Screening crystals that contain nitrogen to match a target effective hole mass

Which of 12 crystals that contain nitrogen had an effective hole mass of 1.22 mₑ, within 0.06 mₑ? To find out, we calculated the effective hole mass of one candidate at a time, using PBE in the unnamed code. Earlier calculations had given us the minimum direct gap for each candidate. The table below lists them.

| candidate | structure | minimum direct gap (eV) |
|---|---|---|
| ZnAl6SiN8 | Pm | 3.784 |
| SnH5CI3N2 | Amm2 | 0.932 |
| Hf2N2O | Imm2 | 3.122 |
| Si4GeSnN8 | Pm | 2.726 |
| Al5GaN6 | Cm | 3.561 |
| Sc2AlN3 | R3 | 2.342 |
| Sc4Al3InN8 | C2/m | 1.491 |
| YAlGaN3 | P3m1 | 1.592 |
| Sc3Al2N5 | Immm | 1.127 |
| Al3Ga2BN6 | P3m1 | 2.820 |
| SiPb2N2Cl2 | C2/m | 2.576 |
| LiSiNO | Pca2_1 | 5.417 |

We used a trend seen in earlier results for crystals that contain nitrogen: those with a larger minimum direct gap mostly had a larger effective hole mass. This guided which candidate we picked.

We started with Sc2AlN3. Its effective hole mass was 0.54 mₑ. The last value was too low, so we looked for a larger minimum direct gap. With 3.784 eV, ZnAl6SiN8 fit, and it gave 1.23 mₑ. This crystal met the target of 1.22 mₑ within the tolerance, so we stopped.